Which biaxial strain in the (0001) plane brings the mean nearest-neighbour distance of Bi2TeSeS (R3m) to 2.9598 Å, within 0.0009 Å, was established by successive PBE+D3(BJ) calculations with CP2K. Calculations are available only at -1, -0.5, 0, +0.5 and +1 %, so the search is confined to these settings.

At -1 %, the initial run yields 2.9510 Å. It is known that stretching a crystal usually moves its atoms apart. As the result so far was too low, the search continued with 0 %, yielding 2.9599 Å.

This is close enough to the target of 2.9598 Å, and the search ended after two runs. Exactly 2.9598 Å would correspond, by interpolation between the runs, to roughly -0.011 %.